Finding the shear strain between [001] and [100] at which Co2Ni3Pd2Pt (Pmm2) reaches a target mean nearest-neighbour distance

Target: a mean nearest-neighbour distance of 2.521 Å for Co2Ni3Pd2Pt (Pmm2), within 0.002 Å. Setting to vary: shear strain between [001] and [100]. Each value is calculated with PBEsol in VASP 6.6.1. Only 0, +1.5, +3 and +4.5 % can be used as settings.

The first run is at 0 %. It gives 2.532 Å.

The first run used the setting at one end of the range, and its value came out too high. Only settings on one side remain, so +1.5 % is next. It gives 2.520 Å.

Close enough. The search stops after two runs.

To hit 2.521 Å exactly, the setting would be about +1.38 %. This is an interpolation between the runs.